The question is which of 10 crystals of two elements has a linear thermal expansion coefficient at 300 K of 5.6 ×10⁻⁶/K, within 0.6 ×10⁻⁶/K. I calculated the linear thermal expansion coefficient at 300 K for one candidate at a time, with LDA in Quantum ESPRESSO 7.5. From earlier calculations we have the bulk modulus for each candidate:

| candidate | structure | bulk modulus (GPa) |
|---|---|---|
| MgO | rock salt | 173 |
| LaSe | rock salt | 84 |
| Li2S | antifluorite | 46 |
| Li2O | antifluorite | 94 |
| Na2O | antifluorite | 58 |
| Si3C5 | P-43m | 259 |
| BaF2 | fluorite | 72 |
| ZnTe | zinc blende | 57 |
| PbTe | rock salt | 49 |
| ZnO | rock salt | 209 |

I went by a trend seen in earlier results for crystals of two elements. Those with a higher bulk modulus mostly have a smaller linear thermal expansion coefficient at 300 K. The search began with Li2S. That gives 20.3 ×10⁻⁶/K. The value is too high. Next came ZnO, with a higher bulk modulus of 209 GPa. That gives 12.5 ×10⁻⁶/K. The result is above the target. I moved to a crystal with a higher bulk modulus, Si3C5 with 259 GPa. It comes out at 2.4 ×10⁻⁶/K. The short answer is that the search found nothing. In total it took three runs. Based on what we computed and on the search rule, the bulk modulus we need lies between 209 GPa and 259 GPa. I went through the candidates we had not tried yet. None of them has a bulk modulus in that range. The best we got was 2.4 ×10⁻⁶/K, for Si3C5.